Finding the share of Ti replaced by Ge that gives TiO2 (P6_222) a target lattice parameter a

The aim of this search is to find the share of Ti replaced by Ge at which the lattice parameter a of TiO2 (P6_222) reaches 5.643 Å, within 0.010 Å. Each run is a PBE calculation in VASP 6.6.1. Only the settings 0, 33.3, 66.7 and 100 % can be computed.

The first run, at 66.7 %, gives 5.612 Å.

The value so far is too low, but one run gives no direction. A second run at 33.3 % gives 5.677 Å. At this point the search stops with no match. The results for 33.3 % and 66.7 % enclose the target of 5.643 Å, but both lie outside the tolerance, and no setting exists between them. The closest result belongs to 66.7 %, which gives 5.612 Å. A straight line through the two results meets the target at about 51 %.